**Selecting crystals of space group I-42d by effective hole mass**

The search looks among 8 crystals of space group I-42d for one with an effective hole mass of 0.39 mₑ ± 0.01 mₑ. Candidates are calculated one by one with WC in SIESTA.

The table below lists the minimum direct gap of every candidate, taken from earlier calculations.

| candidate | minimum direct gap (eV) |
|---|---|
| InAlSb2 | 0.6 |
| MgGeAs2 | 0.5 |
| ZnGeN2 | 1.6 |
| MgSnAs2 | 0.4 |
| MgSiAs2 | 1.2 |
| AlInAs2 | 0.8 |
| MgGeN2 | 2.5 |
| AlCuSe2 | 1.0 |

Among crystals of space group I-42d, a larger minimum direct gap has mostly gone with a larger effective hole mass in earlier results, and the search uses this as a guide.

We start with MgSnAs2: 0.10 mₑ. That is too low, so a crystal with a larger minimum direct gap comes next: ZnGeN2, with a minimum direct gap of 1.6 eV. It gives 0.39 mₑ. This crystal fits the requirement within the tolerance, which completes the search after two runs.